Among 8 silicon-doped crystals, we look for one with a gap between filled and empty levels of 1.99 eV within 0.01 eV, calculating the gap between filled and empty levels with r2SCAN+rVV10 in VASP for one candidate at a time.

Previous calculations already determine the change in volume per atom for every candidate, which the table summarises.

| candidate | crystal structure | defect | change in volume (%) |
|---|---|---|---|
| GeBi4Te7 | P-3m1 | Si-doped, cell of 36 atoms | -1.644 |
| BP | R3m | Si-doped, cell of 50 atoms | -0.606 |
| WSe2 | P6_3/mmc | Si-doped, cell of 24 atoms | -0.034 |
| BAs | P6_3/mmc | Si-doped, cell of 48 atoms | -0.332 |
| Lu4P2S3 | P-6m2 | Si-doped, cell of 27 atoms | 0.956 |
| BN | P-6m2 | Si-doped, cell of 36 atoms | 6.551 |
| BiSb3Se6 | R3m | Si-doped, cell of 30 atoms | -1.042 |
| InSe | R3m | Si-doped, cell of 28 atoms | -0.056 |

Earlier results establish a rule that holds for silicon-doped crystals: the change in volume per atom and the gap between filled and empty levels mostly rise together. This rule steers the search. For the first candidate, Si-doped BP, the calculation yields 0.00 eV. To bring the result up, we take a crystal with a larger change in volume per atom, namely Si-doped BN at 6.551 %. Its result is 1.99 eV. With this value within the tolerance, the search has found its crystal after two runs.